For AgW3 (Cmmm), we want the pressure that gives a mean nearest-neighbour distance of 2.6977 Å within 0.0010 Å. Calculations with PBEsol in VASP settle this. Runs are possible only at the following settings: 0, 1.5, 3 and 4.5 GPa.

Our first run is at 0 GPa. It yields 2.7104 Å. The current result is too high. We know that pressure usually brings the atoms closer together, so we move to 1.5 GPa, and the value there is 2.7053 Å.

We are closer, but not there yet. Going further, to 3 GPa, gives 2.7003 Å. That moved toward the target but not far enough. The next run, at 4.5 GPa, gives 2.6955 Å. The search stops without a setting that hits 2.6977 Å within the tolerance. The results for the neighbouring settings 3 GPa and 4.5 GPa bracket the target, and 4.5 GPa is the closer of the two, at 2.6955 Å. A linear estimate places the target at roughly 3.8 GPa.